**Search for a target formation energy among crystals of space group I-42m**

Among 11 crystals of space group I-42m, a crystal with a formation energy within 0.100 eV/atom of -1.535 eV/atom is sought. Each candidate is calculated in turn with r2SCAN, using the unnamed plane-wave code. For each candidate, the volume per atom from earlier calculations is given in the table.

| candidate | volume per atom (Å³) |
|---|---|
| GaCd2AgSe4 | 26.84 |
| NaMg2AlTe4 | 34.00 |
| KLaHf2O6 | 13.63 |
| BeAl2SiN4 | 9.40 |
| SrCaHf2O6 | 13.28 |
| BeAl2SiP4 | 18.64 |
| BaCaSn2O6 | 13.34 |
| CdAg2GeTe4 | 32.26 |
| VCu3O4 | 11.47 |
| BeAl2SiAs4 | 20.93 |
| BaNa2SiTe4 | 35.24 |

For crystals of space group I-42m, earlier results indicate that the formation energy is mostly higher where the volume per atom is larger. The choice of candidates follows this.

For the first candidate, BeAl2SiP4, the formation energy comes out as -0.571 eV/atom. This is too high, so a crystal with a smaller volume per atom is next: VCu3O4, with a volume per atom of 11.47 Å³. It gives -1.341 eV/atom. Joining the last two results by a straight line gives about 9.66 Å³ as the volume per atom for the target. BeAl2SiN4, with 9.40 Å³, is nearest among those left and gives -1.467 eV/atom. The crystal matches the target value -1.535 eV/atom within the tolerance, which ends the search.